Our target is a transverse strain of 0.7 % for MgS (rock salt), with a tolerance of 0.1 %. The setting we vary is the strain along [110] under uniaxial stress, and each run uses PBEsol in Quantum ESPRESSO 7.5. Only the settings -3, -1.5, +1.5 and +3 % can be used for runs.

A first run at +3 % yields -0.6 %. So far the result is too low, and a crystal that is stretched in one direction usually shrinks across it. The search therefore moves to -1.5 %, on the side that corrects this, and obtains 0.3 %.

The linear estimate from the last two runs is about -3.5 %, so the next run is at -3 %, the nearest available setting. It gives 0.7 %. That is close enough to 0.7 % to fall within the tolerance, and the search stops after three runs.